Calculations with PBEsol in VASP 6.6.1 are carried out at several settings of pressure in order to determine where the volume per atom of CaMg2Sb2 (P-3m1) reaches 26.7 Å³, within 0.1 Å³. Runs can be carried out at 0, 1, 2 and 3 GPa only.

Starting at 0 GPa, the value obtained is 27.9 Å³. The present value is too high. As pressure lowers the volume per atom, the appropriate next setting is 2 GPa. The calculation at this setting gives 26.7 Å³. The result matches the target within the tolerance, and the workflow stops after two runs.